The aim is a volume per atom of 23.042 Å³ for Al2Ga3InP6 (Cm), with a tolerance of 0.040 Å³. The required biaxial strain in the (100) plane is located by a series of GFN1-xTB calculations in tblite. The settings considered here are restricted to 0, +0.8, +1.6 and +2.4 %.

Starting at +2.4 %, the calculation gives 23.323 Å³. It is known that stretching a crystal usually gives it more volume. With the current value too high, the calculation was therefore repeated at +1.6 %, which yielded 23.059 Å³. This lies within the tolerance, and the search was concluded after two runs.